**Density of V (bcc) as a function of pressure**

For V (bcc), the pressure is varied until the density lies within 0.020 g/cm³ of 6.849 g/cm³. The density at each setting is calculated with PBEsol in VASP 6.6.1. Runs are available only at 0, 2.5, 5, 7.5 and 10 GPa.

Run 1 at 0 GPa: 6.525 g/cm³. The last result is too low. Given that pressure raises the density, the search continues with 2.5 GPa. The result there is 6.606 g/cm³.

A linear estimate from the last two runs puts the target near 10.0 GPa. The closest setting available is 10 GPa, and it yields 6.836 g/cm³. This is within the tolerance, and the search ends.